Share of Si replaced by Ge needed for a given lattice parameter a in SnSiO4 (P2)

The aim is to find the share of Si replaced by Ge at which SnSiO4 (P2) has a lattice parameter a of 5.97 Å, within 0.01 Å. Method: PBE in CP2K. The search is limited to 0, 33.3, 66.7 and 100 %, as runs at other settings are not possible.

The first run, at 33.3 %, gives 5.90 Å.

The result is too low, and a single run cannot tell which way to move. At 0 % it is 5.83 Å.

A linear estimate from the last two runs puts the target near 67 %. The closest setting, 66.7 %, gives 5.97 Å.

The result lies within the tolerance, so no further run is needed.